Using PET-OMat-S in UPET, we determine at which pressure the lattice parameter a of SiGeO4 (Cmmm) comes to 6.084 Å, within 0.006 Å. For this question, results exist at 0, 1.5, 3 and 6 GPa only.

Run one is made at 6 GPa. It gives 6.072 Å.

The value so far is too low. Since pressure usually shortens the lattice parameters, the next setting to try is 3 GPa, which gives 6.100 Å. No available setting meets the target. Of the neighbouring settings 3 GPa and 6 GPa, whose results bracket 6.084 Å, neither is close enough, and 6 GPa comes nearest with 6.072 Å. Linear interpolation between them puts the target at about 4.7 GPa.